This search looked for a crystal among 11 crystals of four elements whose effective electron mass came to 0.498 mₑ within 0.020 mₑ, calculating each candidate in turn with LDA in CP2K. Before these calculations, all structures had been relaxed using PBE+D3(BJ). Earlier calculations had already given the band gap of every candidate. These values were as follows.

<table>
<tr><th>candidate</th><th>band gap (eV)</th></tr>
<tr><td>MgZnSn2O4 (P4/nmm)</td><td>1.34</td></tr>
<tr><td>Rb2Na2Br2O (I4/mmm)</td><td>0.70</td></tr>
<tr><td>Al3GaB4N8 (Pmm2)</td><td>2.36</td></tr>
<tr><td>AsPN2Cl4 (Cm)</td><td>2.65</td></tr>
<tr><td>As2SeSCl2 (P2_1/m)</td><td>1.16</td></tr>
<tr><td>Si3Ge3As2P4 (Cm)</td><td>0.38</td></tr>
<tr><td>Na2Tl2Br2O (I4/mmm)</td><td>0.49</td></tr>
<tr><td>MnBi2Te2Se2 (R3m)</td><td>0.45</td></tr>
<tr><td>Al3Ga5Se6S2 (P3m1)</td><td>0.81</td></tr>
<tr><td>MgZnSn2O4 (P4mm)</td><td>1.38</td></tr>
<tr><td>BiSbTe2S (R3m)</td><td>0.53</td></tr>
</table>

Since earlier results for crystals of four elements had mostly paired a larger band gap with a larger effective electron mass, this relation was used to pick the next candidate. First, Al3GaB4N8 was calculated, giving 0.732 mₑ. Since the value was above the target, the search moved to a smaller band gap with MgZnSn2O4 (P4mm), at 1.38 eV, which gave 0.503 mₑ. With this result, the crystal that had been sought was found after two runs.